Search over biaxial strain in the (110) plane for a target shear modulus in BAs (zinc blende)

The task for BAs (zinc blende) is to find the biaxial strain in the (110) plane that brings its shear modulus to 127.6 GPa, within 0.6 GPa, using PBEsol calculations in Quantum ESPRESSO 7.5. We can run at -1.2, 0, +1.2 and +2.4 %, with nothing in between.

Starting point +1.2 % yields 124.0 GPa. Below target so far. To find out which way to go, the next run is at +2.4 % and gives 119.7 GPa. Fitting a straight line to the last pair of runs points to about +0.2 %. At 0 %, the nearest setting on offer, the result is 128.0 GPa. This meets the tolerance. Search finished.

All runs described above are listed below in the order they were made.

```
strain (%)	shear modulus (GPa)
1.2	124.0
2.4	119.7
0	128.0
```